The aim is to find the strain along [1-100] under uniaxial stress at which the density of IrSn (NiAs type) reaches 12.895 g/cm³, within 0.006 g/cm³. This is determined by calculations with PBE in VASP 6.6.1. Calculations are available only at the following settings: 0, +1.5, +3 and +4.5 %.

The first run, at 0 %, gives 12.945 g/cm³.

At this stage the result is too high. It is known that stretching a crystal usually lowers its density. The search therefore moves to +1.5 %, where the calculated value is 12.896 g/cm³. The result matches the target within the tolerance, and the workflow stops after two runs.